For HfTiNb2N4 (P2/m), the biaxial strain in the (001) plane is sought that gives a density of 9.197 g/cm³, with a tolerance of 0.010 g/cm³. All runs use r2SCAN in VASP 6.6.1. No setting other than -1.5, -0.75, 0, +0.75 and +1.5 % can be used in the runs.

Starting at −1.5 %, the calculation yields 9.267 g/cm³.

The current result is too high. It is known that stretching a crystal usually lowers its density, so the search moves to 0 %, where the value is 9.123 g/cm³.

On a linear estimate the target lies at about −0.77 %. Of the settings available, −0.75 % is nearest. It gives 9.194 g/cm³.

With this result inside the tolerance, the search is concluded.